Aim: find the biaxial strain in the (0001) plane at which WMoTe2Se2 (P3m1) has a volume per atom of 23.08 Å³, within 0.04 Å³. Method: PET-MAD-S 1.6+D3(BJ), run in UPET. Runs are possible only at 0, +0.75, +1.5 and +2.25 %.

First run at 0 %: the result is 22.80 Å³. +1.5 % is tried next because the value so far is too low and stretching a crystal usually gives it more volume. The result is 23.34 Å³.

On a linear estimate the target lies at about +0.78 %. The nearest setting that can be used is +0.75 %. It gives 23.06 Å³. That is within the tolerance, so the search ends here.